Sought is a crystal among 11 crystals with the wurtzite structure whose band gap is 7.3 eV (within 0.2 eV). Candidates are calculated one after the other with PBEsol0, using PySCF 2.15.1. Prior to these calculations, the structures were relaxed with PBEsol. The table below gives the known mean atomic mass of every candidate.

```
candidate  mean atomic mass (u)
SiC                          20
AlAs                         51
CdSe                         96
GaN                          42
LiBr                         43
AgCl                         72
GaAs                         72
ZnTe                         96
BN                           12
AlN                          20
CdTe                        120
```

The candidates were chosen with the help of a trend seen in earlier results for crystals with the wurtzite structure: where the mean atomic mass is higher, the band gap is mostly smaller.

1. First, AgCl is tried, giving 2.6 eV.
2. With the result below the target, SiC is calculated next, as its mean atomic mass of 20 u is lower. This yields 3.9 eV.
3. Since the value is too low, a lower mean atomic mass is looked for. BN (12 u) is chosen and gives 7.2 eV.

With this, the sought crystal is found, and no further candidates were calculated.